We want to find, among 16 crystals that contain gallium, one with a maximum zone-centre phonon frequency without LO shift of 373 cm⁻¹ give or take 20 cm⁻¹. Each candidate is calculated in turn using UPET 0.3.1 with PET-OMat-S+D3(BJ). For reference, the candidates and their bulk moduli from earlier calculations are:

\begin{tabular}{lrr}
\hline
candidate & structure & bulk modulus (GPa) \\
\hline
Al3Ga3As5P & P3m1 & 72.0 \\
Al6GaSbAs6 & R3m & 67.5 \\
TaGaCl8 & P2 & 7.3 \\
Sc2Ga3InN6 & P3m1 & 200.2 \\
Ga2InSe3 & Cm & 29.4 \\
GaN & zinc blende & 174.6 \\
Ga4Te2SeS & P3m1 & 28.5 \\
Ga2B2Sb2AsP & Pm & 80.0 \\
AlGa2AsP2 & Cm & 78.3 \\
Ga2In2Sb3As & Cm & 48.3 \\
Ga3InSbAs3 & Cm & 57.9 \\
GaInCu2O4 & R-3m & 136.8 \\
Ga2TeS & R3m & 28.5 \\
Ga5InSe4S2 & Cm & 30.8 \\
AlGa4As3P2 & R3m & 73.1 \\
ScAlGaN3 & Imm2 & 233.1 \\
\hline
\end{tabular}

Previous results for crystals that contain gallium show maximum zone-centre phonon frequency without LO shift mostly increasing with bulk modulus, so the candidates are chosen with that in mind.

To begin, we calculate Ga2TeS and obtain 303 cm⁻¹.

Too low, so we pick a candidate with a higher bulk modulus. Ga3InSbAs3 has 57.9 GPa and gives 255 cm⁻¹.

The result for Ga3InSbAs3 moved away from the target, against the rule of thumb, so bulk modulus is clearly not the only thing that matters. We need to go up, so we try GaInCu2O4, whose bulk modulus of 136.8 GPa is higher. The calculation gives 711 cm⁻¹.

Going by a straight line through the last two points, the target should sit at a bulk modulus of about 78.3 GPa. The best match still available is AlGa2AsP2, with 78.3 GPa. Its result is 438 cm⁻¹.

From the last two results, a linear estimate gives a bulk modulus of about 64.4 GPa. Al6GaSbAs6, at 67.5 GPa, is the closest remaining candidate, and the calculation gives 385 cm⁻¹.

The result lies within the tolerance, which makes this crystal the answer.